Among 10 crystals of four elements, is there one whose mean nearest-neighbour distance comes to 1.87 Å, within 0.03 Å? The mean nearest-neighbour distance of each candidate is worked out in turn, using vdW-DF-C09 in SIESTA 5.4.2.

Each candidate comes with a known mean atomic mass, listed here:

| candidate | mean atomic mass (u) |
|---|---|
| Cs2ScAgCl6 (Fm-3m) | 63.1 |
| InBSbP (R3m) | 69.6 |
| YSc2In2N5 (I4mm) | 47.8 |
| La2Al4Cu3Ag3 (Amm2) | 75.0 |
| Al3B3P2N4 (Cm) | 19.3 |
| AlGa3SbN3 (P3m1) | 50.0 |
| Au2HgSnSe4 (I-42m) | 128.6 |
| GaIn2As2P (Imm2) | 80.0 |
| WMoTe2S2 (Cm) | 99.9 |
| MgZnGeO4 (Imma) | 32.3 |

Looking at earlier results for crystals of four elements, a higher mean atomic mass generally comes with a larger mean nearest-neighbour distance. This trend, limited to crystals of four elements, shapes the search. We start with YSc2In2N5, which gives 2.27 Å. Since the value is above the target, a crystal with a lower mean atomic mass comes next. Al3B3P2N4, whose mean atomic mass is 19.3 u, yields 1.66 Å. A straight line through the last two results puts the target at a mean atomic mass of about 29.1 u. The nearest of the remaining candidates is MgZnGeO4, at 32.3 u, and it gives 1.89 Å. This crystal is the one the search set out to find.